Problem: at which share of Ga replaced by B does the longitudinal speed of sound of AlGa2In2Sb5 (C222_1) reach 4.03 km/s, within 0.01 km/s? We answer this with calculations using PET-OMat-S in UPET. The calculations are limited to the settings 25, 50, 75 and 100 %.

The first run is at 25 %. It gives 3.83 km/s. A first result below the target at the outermost setting leaves only one direction open. The search therefore turns to 75 % and finds 4.03 km/s. This is within the tolerance. The search ends here.